The goal is the biaxial strain in the (0001) plane at which LuYO3 (P3m1) has a band gap of 4.056 eV, to within 0.005 eV. Runs use PBE in CP2K 2026.2. Runs are only possible at the settings 0, +1.2, +2.4 and +3.6 %.

At 0 %, the calculation gives 4.095 eV. +2.4 % is tried next and gives 4.021 eV. It was the only direction left, because the first run used an extreme setting and its value was too high.

A straight line through the last two runs reaches the target at about +1.3 %. The nearest available setting is +1.2 %, which gives 4.053 eV. With this result inside the tolerance, the search is complete.